Worked exercise: from a list of 11 crystals that contain tantalum, identify one with a formation energy of −0.621 eV/atom, give or take 0.100 eV/atom. The calculations use PBE in Quantum ESPRESSO and are done one by one.

Each candidate's mean atomic mass is available in advance, and the values are set out below.

```json
[
  {"candidate": "Ta3NbC4", "structure": "C2/m", "mean atomic mass (u)": 85},
  {"candidate": "Hf2Ta", "structure": "cubic Laves", "mean atomic mass (u)": 179},
  {"candidate": "Ta2PBrN2", "structure": "Pc", "mean atomic mass (u)": 83},
  {"candidate": "Ta2W2CN3", "structure": "P3m1", "mean atomic mass (u)": 98},
  {"candidate": "TaCd3", "structure": "Cu3Au type", "mean atomic mass (u)": 130},
  {"candidate": "Ta2CN", "structure": "Pmm2", "mean atomic mass (u)": 97},
  {"candidate": "TaMoCN", "structure": "P3m1", "mean atomic mass (u)": 76},
  {"candidate": "Ta4WC5", "structure": "I4/m", "mean atomic mass (u)": 97},
  {"candidate": "Ca2TaInO6", "structure": "P4/mmm", "mean atomic mass (u)": 47},
  {"candidate": "Ti2Ta2CN", "structure": "Cmmm", "mean atomic mass (u)": 81},
  {"candidate": "Cs2TaNbO6", "structure": "Pmm2", "mean atomic mass (u)": 64}
]
```

In earlier results for crystals that contain tantalum, those with a higher mean atomic mass have mostly had a higher formation energy, so we choose candidates with this in mind.

Take Ti2Ta2CN first. Its calculated formation energy is −0.842 eV/atom. Since the value is too low, we choose Ta3NbC4, with a higher mean atomic mass of 85 u, and obtain −0.650 eV/atom. This crystal is therefore the one we wanted, found after two runs.